## Which strain along [001] under uniaxial stress gives HfTiCN (P4/mmm) the density we want?

I want the density of HfTiCN (P4/mmm) to come to 9.709 g/cm³, within 0.010 g/cm³, and I search for the strain along [001] under uniaxial stress that achieves this with PBEsol calculations in the unnamed plane-wave code. Keep in mind that the calculations cover just -1.6, -0.8, 0, +0.8 and +1.6 %. Values in between were not computed.

I begin with 0 %, which yields 9.654 g/cm³.

The current result is too low. I use the fact that stretching a crystal usually lowers its density to choose the side, and run -0.8 %. The result is 9.705 g/cm³. Close enough: the search finishes here, after two runs in total.